Of 13 crystals that contain nitrogen, one is sought whose minimum direct gap comes to 2.982 eV, within 0.100 eV. Each candidate is calculated in turn with r2SCAN in the unnamed code.

The table lists the known mean atomic mass of every candidate.

```
candidate,structure,mean atomic mass (u)
InAlN2,P4/mmm,42.5
Ca2TaN3,C2/m,50.5
Sc2TaN3O,Immm,47.0
Mg2ZnSi3N6,Cm,23.5
Si2GeN4,I-42d,26.4
ScN,zinc blende,29.5
MgSiN2,Pna2_1,20.1
Al2GaInN4,P-6m2,36.8
YAl2N3,P3m1,30.8
La4N3F3,P2/m,65.5
NaPN2,I-42d,20.5
YGaBN3,P3m1,35.2
Sr2SiGeN4,I-4,41.5
```

For crystals that contain nitrogen, earlier results link a higher mean atomic mass to a smaller minimum direct gap in most cases. The choice of the next candidate follows this trend. The first candidate is NaPN2, with a minimum direct gap of 5.448 eV. To lower the result, a crystal with a higher mean atomic mass is taken: InAlN2 (42.5 u). Its result is 3.023 eV. The result lies within the tolerance, so this crystal is the one sought. The search took two runs.